Which of 10 crystals that contain tin has a band gap of 3.2 eV, within 0.1 eV? The candidates are calculated one by one with r2SCAN in VASP 6.6.1. Values of the formation energy, known from earlier calculations, are tabulated below for all candidates.

| candidate | structure | formation energy (eV/atom) |
|---|---|---|
| HfSiSn2O8 | C2/m | -2.56 |
| Ti2SnPb3O9 | Pmm2 | -2.25 |
| K2SnPbO4 | P-6m2 | -1.31 |
| Ca3SnSe4 | Pm-3m | -1.85 |
| CuAuSn2 | P312 | -0.05 |
| SnO2 | P6_222 | -1.39 |
| CdHgSn2Se2 | Pmma | -0.23 |
| Li2SnO3 | Cmc2_1 | -1.97 |
| SnO2 | P6_3/mmc | -1.35 |
| HfGeSn2O8 | I-4m2 | -1.92 |

In earlier results for crystals that contain tin, the formation energy and the band gap mostly move in opposite directions: a higher formation energy goes with a smaller band gap. This is used to select candidates.

For Ti2SnPb3O9, the first candidate, the calculated band gap is 2.5 eV. This is too low, so a crystal with a lower formation energy is taken next: HfSiSn2O8, whose formation energy is -2.56 eV/atom. It gives 3.2 eV. This identifies the crystal sought, after two runs.